## Picking a crystal by bulk modulus among crystals of space group R3m

The question is which of 9 crystals of space group R3m has a bulk modulus of 174.90 GPa, within 4.00 GPa. I calculated the bulk modulus with PBE+D3(BJ) in Quantum ESPRESSO, one candidate at a time. Earlier calculations give the following formation energy for the candidates:

| candidate | formation energy (eV/atom) |
|---|---|
| GaBP2 | -0.1637 |
| AlBPN | -0.8136 |
| Al2SeS | -0.7802 |
| AlGaO3 | -2.3137 |
| Al2PN | -0.6874 |
| In2TeSe | -0.3575 |
| GaInSe2 | -0.4937 |
| Al2TeSe | -0.4392 |
| In2SeS | -0.5336 |

For crystals of space group R3m, earlier results suggest that those with a higher formation energy mostly have a lower bulk modulus. That helps narrow down which candidate to try.

In2TeSe comes first, at 25.16 GPa. Too low. Moving to a lower formation energy, the next candidate is AlBPN (-0.8136 eV/atom), which gives 172.31 GPa. This crystal fits 174.90 GPa, which means the search is over after two runs.